Search among crystals that contain phosphorus for a target volume per atom

Which of 15 crystals that contain phosphorus has a volume per atom of 16.995 Å³, within 0.600 Å³, is determined with MACE-MPA-0 in MACE, the volume per atom being calculated for one candidate at a time.

Values of the mean atomic mass are known for all candidates and are summarised below.

| candidate | mean atomic mass (u) |
|---|---|
| AlGa2P3 (Imm2) | 43.23 |
| Al2AsPO8 (I-4) | 23.99 |
| In3SbP2 (P3m1) | 88.03 |
| Mg3Sb2P4 (P-43m) | 48.93 |
| AsP4 (I4/mmm) | 39.76 |
| Ga3In3As4P2 (Pm) | 76.27 |
| Bi2Sb2PClO4 (Cm) | 79.19 |
| Al8In2As5P5 (Cm) | 48.75 |
| Ga3SbP2 (P3m1) | 65.48 |
| AlInAsP (R3m) | 61.92 |
| TaBi2PO8 (Cm) | 63.16 |
| Al5AsP3N (R3m) | 31.68 |
| TaPO (P2_1/c) | 75.97 |
| In5Bi2P3 (I-4m2) | 108.50 |
| CdSnP2 (R3m) | 73.27 |

The choice is guided by earlier results for crystals that contain phosphorus, in which those with a higher mean atomic mass mostly have a larger volume per atom.

Al8In2As5P5 is calculated first and yields 22.979 Å³. The result exceeds the target, and a candidate with a lower mean atomic mass is therefore chosen, namely Al2AsPO8 (23.99 u). It yields 16.896 Å³. With this result, the search is concluded. This crystal meets the target.